### Searching crystals of space group R3m that contain chlorine for a crystal with a chosen minimum direct gap

One of 8 crystals of space group R3m that contain chlorine is wanted with a minimum direct gap of 2.19 eV, within 0.20 eV. Candidates are calculated one at a time with r2SCAN, using GPAW 26.7.0.

What earlier calculations tell us about the volume per atom of the candidates is summarised in this table.

```
candidate  volume per atom (Å³)
RbSe3Cl                  33.946
RbClO3                   17.254
CsGeCl3                  31.648
KClO3                    16.074
RbS3Cl                   30.932
NaAgBrCl                 23.536
Cu3TeS3Cl                20.093
CsClO3                   19.562
```

The choice is guided by a trend seen in earlier results for crystals of space group R3m that contain chlorine: those with a larger volume per atom mostly have a smaller minimum direct gap.

1. The search starts with CsClO3, which gives 5.71 eV.
2. That is too high, so the next candidate should have a larger volume per atom: CsGeCl3, with 31.648 Å³. It gives 2.20 eV.

This is within the tolerance of the target value, so this crystal is the answer.